To identify the pressure giving a lattice parameter a of 2.6994 Å (tolerance 0.0020 Å) for CoCuAu (P3m1), we performed PBE calculations in VASP at several settings. Runs are available at 0, 2.5, 5, 7.5 and 10 GPa and at no other settings.

We began at 2.5 GPa, which yields 2.7269 Å. Because pressure usually shortens the lattice parameters, a result that is too high points towards 5 GPa. The calculation at that setting gives 2.7147 Å. A straight line through the last two runs reaches the target at about 8.1 GPa. The nearest available setting is 7.5 GPa, which gives 2.7033 Å. The change is in the correct direction but too small. A run at 10 GPa, further along, gives 2.6926 Å. No available setting meets the tolerance. The target, 2.6994 Å, lies between the results for the neighbouring settings 7.5 GPa and 10 GPa, of which 7.5 GPa comes closer, at 2.7033 Å. Interpolating linearly between them places the target at approximately 8.4 GPa.